### Search over biaxial strain in the (001) plane for a target volume per atom of NaIn (Fd-3m)

The target is a volume per atom of 25.71 Å³ for NaIn (Fd-3m), with a tolerance of 0.03 Å³. The setting varied is biaxial strain in the (001) plane, and each point is calculated with MACE-MPA-0 in MACE. The accessible settings are limited to -1.2, 0, +1.2 and +2.4 %.

Starting from 0 % gives 25.85 Å³. Because stretching a crystal usually gives it more volume, a value that is too high points to -1.2 % as the next setting. That run gives 25.70 Å³. With the result this close to 25.71 Å³, within the tolerance, no further runs are needed. The search took two runs.